The search is for a crystal among 13 crystals that contain arsenic whose estimated Vickers hardness is 6.14 GPa within 0.10 GPa. Calculations with optB88-vdW in CP2K 2026.2 are done for one candidate at a time.

For each candidate, mean nearest-neighbour distance is already known from earlier calculations and is listed here:

```json
[
  {"candidate": "AlInAsP (P3m1)", "mean nearest-neighbour distance (Å)": 2.50},
  {"candidate": "AlInSbAs (P3m1)", "mean nearest-neighbour distance (Å)": 2.59},
  {"candidate": "GaAlAs2 (P-4m2)", "mean nearest-neighbour distance (Å)": 2.49},
  {"candidate": "AlGa2As2P (I-4m2)", "mean nearest-neighbour distance (Å)": 2.44},
  {"candidate": "Al2SbAs (R3m)", "mean nearest-neighbour distance (Å)": 2.54},
  {"candidate": "Al4As3P (P-43m)", "mean nearest-neighbour distance (Å)": 2.43},
  {"candidate": "AlGaInAs3 (P3m1)", "mean nearest-neighbour distance (Å)": 2.52},
  {"candidate": "Al3BAs2P2 (P3m1)", "mean nearest-neighbour distance (Å)": 2.27},
  {"candidate": "In2SbAs (R3m)", "mean nearest-neighbour distance (Å)": 2.74},
  {"candidate": "GaAs (zinc blende)", "mean nearest-neighbour distance (Å)": 2.50},
  {"candidate": "AlAs (zinc blende)", "mean nearest-neighbour distance (Å)": 2.48},
  {"candidate": "AlIn2Sb2As (I-4m2)", "mean nearest-neighbour distance (Å)": 2.71},
  {"candidate": "Al3As2P (I-4m2)", "mean nearest-neighbour distance (Å)": 2.44}
]
```

The choice was guided by a trend seen in earlier results for crystals that contain arsenic: a larger mean nearest-neighbour distance mostly comes with a lower estimated Vickers hardness. For AlInSbAs, taken as the first candidate, 3.81 GPa is obtained. As the result is below the target, Al4As3P was chosen next for its smaller mean nearest-neighbour distance (2.43 Å). This gives 6.63 GPa. The value is too high. A candidate with a larger mean nearest-neighbour distance, AlAs at 2.48 Å, was calculated next and yields 6.30 GPa. This is too high, so a crystal with a larger mean nearest-neighbour distance is taken next: GaAlAs2, with a mean nearest-neighbour distance of 2.49 Å. It gives 6.10 GPa. With the target of 6.14 GPa matched within tolerance, the search ends at this crystal after four runs.